Using Tersoff in LAMMPS 22 Jul 2025, we searched for the shear strain between [001] and [100] at which SiGe7 (Amm2) has a maximum zone-centre phonon frequency without LO shift of 422.85 cm⁻¹, within 0.70 cm⁻¹. Only 0, +2.25, +4.5 and +6.75 % are available as settings for the runs.

At 0 %, the result is 418.54 cm⁻¹. The result of the first run was too low. That run used a setting at the end of the range, so only one side was left to search. With +4.5 %, the value was 427.68 cm⁻¹.

A straight line through the last two runs points to about +2.1 %. The run at +2.25 %, the nearest setting, gives 422.49 cm⁻¹. This meets the target within the tolerance. The search required three runs.